To locate the strain along [100] under uniaxial stress at which Si5Ge5SnC (Pm) attains a volume per atom of 21.12 Å³ within 0.02 Å³, we performed GFN1-xTB calculations in tblite at several settings. Runs are available at -2, -1, 0, +1 and +2 % and at no other setting.

The search opens with a run at +2 %, which gives 21.39 Å³. As the current result is too high and stretching a crystal usually gives it more volume, the search continues on the side this indicates, with +1 %. That run gives 21.30 Å³. The linear estimate from the last two runs places the target at roughly -1.0 %, so the next run is made at -1 %, the nearest setting available. It gives 21.12 Å³. With this value inside the tolerance, the search is complete after three runs.